# Search for the biaxial strain in the (10-10) plane that gives SiGe (P-6m2) a target maximum zone-centre phonon frequency without LO shift

The question is at which biaxial strain in the (10-10) plane the maximum zone-centre phonon frequency without LO shift of SiGe (P-6m2) reaches 480.98 cm⁻¹, within 1.00 cm⁻¹. Calculations with r2SCAN in GPAW 26.7.0 answer it. Runs are possible only at the following settings: -1.5, -1, -0.5 and 0 %.

A first run at 0 % gives 471.15 cm⁻¹.

Step one took the extreme setting. The value came out too low. This leaves settings on a single side. −1 % is chosen next. The result is 483.19 cm⁻¹.

The target is enclosed by the runs at −1 % and 0 %. The next run is placed at −0.5 %. The result is 477.15 cm⁻¹.

The settings −1 % and −0.5 % are neighbours in the range. The target of 480.98 cm⁻¹ lies between their results. Neither result is within the tolerance. The closer one is −1 %, with 483.19 cm⁻¹. A straight line between the two results reaches the target at about −0.82 %.

Every run described above appears in the next table. The order matches the order of the calculations.

| strain (%) | max. phonon at Γ, no LO shift (cm⁻¹) |
|---|---|
| 0 | 471.15 |
| −1 | 483.19 |
| −0.5 | 477.15 |